To find out which biaxial strain in the (0001) plane gives MgSiO3 (R-3) a density of 3.69 g/cm³, within 0.01 g/cm³, we carry out a series of PBEsol calculations in the unnamed plane-wave code. Calculations are available only at the following settings: -1.5, 0, +1.5 and +3 %.

Starting at 0 %, the result is 3.77 g/cm³.

With the result too high, we can rely on a simple physical fact: stretching a crystal usually lowers its density. The setting that this suggests next is +1.5 %, and it gives 3.69 g/cm³.

This is close enough to 3.69 g/cm³ to end the search, which took two runs in total.